# Adjusting the shear strain between [1-100] and [11-20] to obtain a chosen mean nearest-neighbour distance for Ga3InTeSe3 (P3m1)

At which shear strain between [1-100] and [11-20] does the mean nearest-neighbour distance of Ga3InTeSe3 (P3m1) come to 2.5251 Å, within 0.0004 Å? This is determined here by calculations with r2SCAN+D3(BJ)-ATM, carried out in the unnamed plane-wave code. Runs can be performed at 0, +1.2, +2.4 and +3.6 %, and at no settings in between.

We start at 0 %, where the calculation yields 2.5281 Å.
The opening run sat at one end of the available settings, and the value it produced was too high. The remaining candidates all lie on one side, so +1.2 % comes next. Its result is 2.5250 Å.
The value is close enough to the target, and the search ends after two runs.
By interpolation between the results, a value of exactly 2.5251 Å corresponds to about +1.16 %.